How to pick, from crystals that contain selenium, a crystal with a chosen Fermi velocity

Our question: among 11 crystals that contain selenium, which one has a Fermi velocity of 3.443 ×10⁵ m/s, to within 0.200 ×10⁵ m/s? Each candidate is calculated separately with PBE in GPAW 26.7.0. The geometry of each crystal comes from an earlier relaxation with rev-vdW-DF2, a separate method.

Each candidate's mean atomic mass is known in advance and appears in the table.

```
candidate  structure  mean atomic mass (u)
ZnCdSeS         Amm2                 72.21
Fe2SeS          P4mm                 55.68
GePbSeC         P3m1                 92.70
CdSnSe2         P4mm                 97.27
Co2SeS          P4mm                 57.22
FeCoSe2        P-4m2                 68.18
Cr2TeSe         P4mm                 77.64
ZnGeSeS         Amm2                 62.26
ZnFeSe2        P-4m2                 69.79
GeSe2      CdI2 type                 76.86
TiPbSeC         P3m1                 86.51
```

A useful pattern from earlier results: among crystals that contain selenium, a higher mean atomic mass mostly comes with a higher Fermi velocity. We will use this as a guide. Starting with TiPbSeC, we get a Fermi velocity of 5.931 ×10⁵ m/s. To bring the value down toward the target, we try FeCoSe2, with a lower mean atomic mass of 68.18 u. The result is 3.465 ×10⁵ m/s. This is within the tolerance of the target, so this crystal is the one we were looking for.